Among 11 crystals of four elements, I searched for one with a mean nearest-neighbour distance within 0.0400 Å of 1.9806 Å, calculating the candidates one at a time with AM05 in VASP 6.6.1.

For all candidates, the mean atomic mass was known beforehand. It is listed here.

| candidate | mean atomic mass (u) |
|---|---|
| CdPb2SeS2 (P3m1) | 112 |
| K2VAgTe4 (Fddd) | 93 |
| CrInCN (P4/mmm) | 48 |
| Ca2ZrSnO6 (P4/mmm) | 39 |
| Ti2NbRu4W (Pmmm) | 97 |
| HfTi2TaSi4 (Pmmm) | 71 |
| Al4CdAs4Te (R3m) | 65 |
| MgZn3Cd2O6 (P31m) | 45 |
| Sc3Al3Ga2Pt (P-62m) | 61 |
| LuYV2O8 (I-4) | 41 |
| AlGaBN3 (P3m1) | 25 |

For crystals of four elements, earlier results indicate that a higher mean atomic mass mostly goes with a larger mean nearest-neighbour distance, and I chose the candidates with this in mind.

I started with LuYV2O8, which gives 1.8301 Å. Since the result is too low, the next candidate has a higher mean atomic mass. I chose CrInCN (48 u), which gives 2.2194 Å. A straight line through the last two results puts the target at a mean atomic mass of about 44 u. Of the remaining candidates, MgZn3Cd2O6 comes closest (45 u), and it gives 1.9999 Å. This crystal meets the target of 1.9806 Å, and I ended the search here.